For TiNbSi4 (F222), we looked for the strain along [010] under uniaxial stress at which the volume per atom was 13.861 Å³, give or take 0.020 Å³. We ran r2SCAN in VASP 6.6.1 at one setting after another. We could only run calculations at -3.6, -2.4, -1.2 and 0 %, so we limited the search to these settings.

The first run, at 0 %, gave 14.286 Å³.

We were too high at this stage. Since stretching a crystal usually gives it more volume, we moved to -1.2 %, on the side that should correct this. That run gave 14.142 Å³.

The last two runs defined a straight line, which met the target at about -3.5 %. We chose -3.6 % as the nearest setting, and it gave 13.858 Å³.

Since this was close enough to the target of 13.861 Å³, no further runs were needed.